Question: which of 10 films with (11-20) faces has a surface energy of 0.8 J/m², within 0.1 J/m²? The surface energy is calculated with PBEsol in VASP, one candidate at a time. Each candidate has a known mean nearest-neighbour distance from earlier work. The values are these:

```json
[
  {"candidate": "NbSbF(11-20)", "crystal structure": "R3m", "film": "7.6 Å", "mean nearest-neighbour distance (Å)": 2.3414},
  {"candidate": "Mg3Bi2(11-20)", "crystal structure": "P-3m1", "film": "9.3 Å", "mean nearest-neighbour distance (Å)": 2.9189},
  {"candidate": "Al2B3As5(11-20)", "crystal structure": "R3m", "film": "5.4 Å", "mean nearest-neighbour distance (Å)": 2.0753},
  {"candidate": "AlSb(11-20)", "crystal structure": "wurtzite", "film": "10.9 Å", "mean nearest-neighbour distance (Å)": 2.6506},
  {"candidate": "Al2GaAsP2(11-20)", "crystal structure": "P3m1", "film": "7.8 Å", "mean nearest-neighbour distance (Å)": 2.3542},
  {"candidate": "Zr2Hf2CN3(11-20)", "crystal structure": "P-3m1", "film": "6.3 Å", "mean nearest-neighbour distance (Å)": 2.1385},
  {"candidate": "SnPb4Te4Se(11-20)", "crystal structure": "R3m", "film": "4.5 Å", "mean nearest-neighbour distance (Å)": 2.9362},
  {"candidate": "TaC(11-20)", "crystal structure": "WC type", "film": "10.6 Å", "mean nearest-neighbour distance (Å)": 2.1717},
  {"candidate": "Cd4Te2SeS(11-20)", "crystal structure": "R3m", "film": "4.4 Å", "mean nearest-neighbour distance (Å)": 2.5958},
  {"candidate": "Y2SO2(11-20)", "crystal structure": "P-3m1", "film": "7.5 Å", "mean nearest-neighbour distance (Å)": 2.2767}
]
```

The choice rests on earlier results for films with (11-20) faces. In these, the surface energy mostly falls as the mean nearest-neighbour distance rises.

First candidate: Zr2Hf2CN3(11-20), giving 3.0 J/m².

The result is above the target. So the next pick is Mg3Bi2(11-20), with a larger mean nearest-neighbour distance of 2.9189 Å. It gives 0.5 J/m².

Too low. Next comes a crystal with a smaller mean nearest-neighbour distance, AlSb(11-20) (2.6506 Å). Result: 0.6 J/m².

The result is below the target. So the next pick is Cd4Te2SeS(11-20), with a smaller mean nearest-neighbour distance of 2.5958 Å. It gives 0.2 J/m².

With Cd4Te2SeS(11-20) the result got worse, not better. So the mean nearest-neighbour distance is not the whole story. The search continues. Since the result is too low, the next candidate has a smaller mean nearest-neighbour distance. This is Al2GaAsP2(11-20), with 2.3542 Å. Its result: 0.9 J/m².

Al2GaAsP2(11-20) reaches the target with 0.9 J/m².